Data on ZnHgSe2 (R3m): biaxial strain in the (0001) plane and the resulting volume per atom

The volume per atom of ZnHgSe2 (R3m) is to be brought to 25.57 Å³, within 0.05 Å³, by adjusting the biaxial strain in the (0001) plane. Each setting is calculated with Stillinger-Weber using LAMMPS 22 Jul 2025. Calculations are available only at the following settings: -2, -1, 0, +1 and +2 %.

The first run, at 0 %, gives 25.27 Å³.
Because stretching a crystal usually gives it more volume, a value that is too low points the search towards +1 %, where the result is 25.55 Å³.
This value is acceptable, being within the tolerance, and the search concludes with two runs in all.